The band gap of GaAlN2 (P3m1) depends on the biaxial strain in the (0001) plane. We look for the biaxial strain in the (0001) plane that gives 4.245 eV, within 0.020 eV. For this we run GLLB-SC calculations in GPAW. The atomic positions and cells had already been relaxed with PBE. Only a fixed set of settings is available. These are 0, +0.75, +1.5 and +2.25 %.

A first run at 0 % gives 4.310 eV. The first run was made at an extreme setting. Its result was too high. That leaves only the settings on one side. The next choice is +1.5 %, which gives 4.067 eV. A straight line through the last two runs reaches the target at about +0.40 %. The nearest available setting is +0.75 %. It gives 4.237 eV. The value lies within the tolerance. We stop after three runs.

All runs just described are gathered in the table below. Read it from top to bottom to follow the order of the work.

```
strain (%)  band gap (eV)
0                   4.310
1.5                 4.067
0.75                4.237
```